This search targets a volume per atom of 30.178 Å³ (within 0.010 Å³) for Al2GaInSb4 (Pm), varying the strain along [001] under uniaxial stress. All runs use PET-OMAD-S in UPET. Runs can be performed at -1.5, -1, -0.5 and 0 %, but not at any intermediate setting.

Starting at 0 %, we obtain 30.252 Å³. The value we have is too high, and stretching a crystal usually gives it more volume. This places the next run at −0.5 %, which returns 30.181 Å³. This is within the tolerance, so the search ends here after two runs.